**Adjustment of biaxial strain in the (110) plane to obtain a prescribed volume per atom for AlGaCdS4 (I-4)**

It is to be determined at which biaxial strain in the (110) plane the volume per atom of AlGaCdS4 (I-4) reaches 21.361 Å³, within 0.040 Å³. This is answered by calculations with PBEsol in GPAW. The available settings are limited to -3, -2, -1 and 0 %, and no runs are possible at other values.

At 0 %, a value of 22.207 Å³ is obtained in the first run. So far the result is too high. It is known that stretching a crystal usually gives it more volume. The search is therefore moved to -1 %, and 21.915 Å³ is obtained. The last two runs are joined by a straight line, which meets the target at roughly -2.9 %. A run at -3 %, the nearest available setting, yields 21.366 Å³. The search therefore ends, the target of 21.361 Å³ having been reached within the tolerance after three runs.